### Which biaxial strain in the (110) plane brings Pb5Te2SeS2 (I4mm) to the wanted effective electron mass?

We look for the biaxial strain in the (110) plane at which the effective electron mass of Pb5Te2SeS2 (I4mm) reaches 1.325 mₑ, within 0.020 mₑ, and answer this with r2SCAN calculations in VASP 6.6.1. At present the workflow accepts just the settings 0, +0.8, +1.6 and +2.4 %.

The first run, at +0.8 %, gives 1.147 mₑ. Since the value is too low and one point gives no direction, we make a second run at 0 %. It yields 0.976 mₑ. The last two runs define a straight line that meets the target at roughly +1.63 %. We take +1.6 %, the nearest available setting, and obtain 1.330 mₑ. The result matches 1.325 mₑ within the tolerance, and the search stops after three runs.

The following table collects every run from the steps above in the order we carried them out.

```
strain (%)	electron mass (mₑ)
0.8	1.147
0	0.976
1.6	1.330
```